## Locating the biaxial strain in the (0001) plane at which Sc3AlIn2N6 (P3m1) attains a prescribed minimum direct gap

The question here is at which biaxial strain in the (0001) plane the minimum direct gap of Sc3AlIn2N6 (P3m1) reaches 1.178 eV, within 0.008 eV, and calculations with PBEsol in ABINIT 10.8.3 are used to answer it. The calculations, however, can be carried out only at the settings -0.75, 0, +0.75 and +1.5 %, and the answer must therefore be sought among these values.

A first calculation at +1.5 % yields 1.281 eV.

The search began at an end of the available settings, where the result proved too high. With every remaining option on the opposite side, the natural next step was 0 %, and it produced 1.178 eV.

With this value inside the tolerance, the search comes to an end.